The question for this part of the work was at what biaxial strain in the (100) plane the in-plane stress of TiNbSi2Ge2 (C2) comes to -5.51 GPa, within 0.50 GPa. We answered it with PBE calculations in CP2K. The calculations could only be carried out at -1.6, -0.8, +0.8 and +1.6 %, so the answer has to be read from these settings.

At -0.8 %, the first calculation returned -2.67 GPa.

Since more stretching needs more tensile stress, and the value found so far was too high, the search shifted to -1.6 %, where the result was -5.55 GPa. That is close enough to the target of -5.51 GPa, and no further runs were needed.